**Search over pressure for a chosen density of TiTaNbN3 (P3m1)**

PET-OMAD-S calculations in UPET 0.3.1 are used to find the pressure at which TiTaNbN3 (P3m1) has a density of 10.28 g/cm³, to within 0.03 g/cm³. Calculations can be done at 0, 5, 10 and 20 GPa only.

The first run, at 0 GPa, gives 9.96 g/cm³. The last result is too low, and pressure raises the density. The next run therefore uses 5 GPa and gives 10.13 g/cm³. The last two points put the target near 9.4 GPa on a straight line. Run at 10 GPa, the nearest available, gives 10.29 g/cm³. This meets the target within the tolerance, and no further runs are needed.

All runs described above are listed below in the order in which they were made.

```
pressure (GPa),density (g/cm³)
0,9.96
5,10.13
10,10.29
```